## On the biaxial strain in the (001) plane required for a given strain normal to the plane of Ni2CuAg3Sn2 (Pm)

The question considered here is which biaxial strain in the (001) plane gives Ni2CuAg3Sn2 (Pm) a strain normal to the plane of 1.5 %, to within 0.3 %. It is answered with PBEsol calculations carried out in VASP. The set of settings at which calculations were possible is limited to -2, -1, +1 and +2 %.

The search begins at -2 %, where the value obtained is 2.8 %.
The value obtained so far is too high. Since a crystal that is stretched in a plane usually gets thinner across it, the next run uses -1 %, which gives 1.3 %.
This lies within the tolerance around the target of 1.5 %, and the search ends after two runs.